The question taken up next concerns WTeSe (single layer): which biaxial strain in its plane gives it an ionisation energy of 4.96 eV, to within 0.01 eV? It is settled by calculations with r2SCAN in the unnamed code. Calculations are available at -2.4, -1.2, 0, +1.2 and +2.4 % and at no other settings.

We begin at 0 %, where the calculation yields 4.99 eV.

Too high as it stands, the result leaves open which direction to take, so a second calculation follows at +2.4 %. It yields 5.10 eV.

Fitting a straight line to the last two runs gives an estimate of about -0.7 % for the target. With -1.2 % as the nearest available setting, the result is 4.94 eV.

For the target of 4.96 eV, the search ends without a match. The adjacent settings -1.2 % and 0 % fall on either side of it, neither within the tolerance. Closest is -1.2 %, at 4.94 eV, and a straight line between the two results meets the target near -0.7 %.